BaCaZr2O6 (P4/mmm): choosing the pressure to reach a given volume per atom

To find the pressure that gives BaCaZr2O6 (P4/mmm) a volume per atom of 14.2 Å³ within 0.1 Å³, I ran a series of PBE calculations with VASP. Only a fixed set of settings could be run, namely 0, 2.5, 5 and 10 GPa.

My first calculation was made at 0 GPa and gave 14.7 Å³. The last result was too high, and because pressure lowers the volume per atom, the following run used 5 GPa. It returned 14.2 Å³. This falls within the tolerance, and the search was complete.